This entry finds the shear strain between [001] and [110] at which the mean nearest-neighbour distance of ZnTe (zinc blende) reaches 2.6249 Å, within 0.0010 Å. Calculations with PBEsol in Quantum ESPRESSO 7.5 supply each value. Runs are possible at 0, +1.5, +3 and +4.5 % only.

The first run, at 0 %, gives 2.6274 Å. The first result, from a setting at the end of the range, lies above the target. The remaining settings all lie on one side, and the search picks +3 % from them. This run returns 2.6165 Å. Since the results at 0 % and +3 % bracket the target, the search continues at +1.5 %, between the two. This gives 2.6218 Å. Between the neighbouring settings 0 % and +1.5 % the result passes 2.6249 Å, yet neither setting reaches the tolerance. The search reports 0 % as the closest, with 2.6274 Å, and estimates from a straight line that the target lies at about +0.7 %.